## Locating a prescribed effective hole mass among crystals of three elements

A search was undertaken among 10 crystals of three elements for an effective hole mass of 1.95 mₑ, within 0.04 mₑ. Candidates are treated individually, with PBEsol+D3(BJ) in GPAW. Before the present calculations, r2SCAN had been used to relax the crystal structures. The minimum direct gap of each candidate is known from earlier calculations and is listed below.

```
candidate  structure  minimum direct gap (eV)
MgCdSe2         P3m1                      1.2
AlGa5N6           R3                      2.3
Al5SbAs4        Imm2                      0.8
Zn5HgS6           Pm                      1.2
ZnGe2O3         C2/m                      2.1
LiInTe2         P3m1                      1.0
B3Sb2As         Imm2                      1.2
SrSnO3        P6_3mc                      2.4
Zn5HgTe6          Pm                      0.7
Ga5As3P2        Imm2                      1.0
```

Among crystals of three elements, earlier results indicate that a larger minimum direct gap mostly goes with a larger effective hole mass. The selection of candidates is guided accordingly.

The first candidate is Zn5HgTe6, whose effective hole mass comes out as 0.14 mₑ. Because the result is too low, a candidate with a larger minimum direct gap followed, namely AlGa5N6 with 2.3 eV. The calculated value is 0.47 mₑ. The last result is too low, so a crystal with a larger minimum direct gap was taken next: SrSnO3, with a minimum direct gap of 2.4 eV. It gave 1.98 mₑ. This identifies the crystal sought, and no further candidates need to be examined.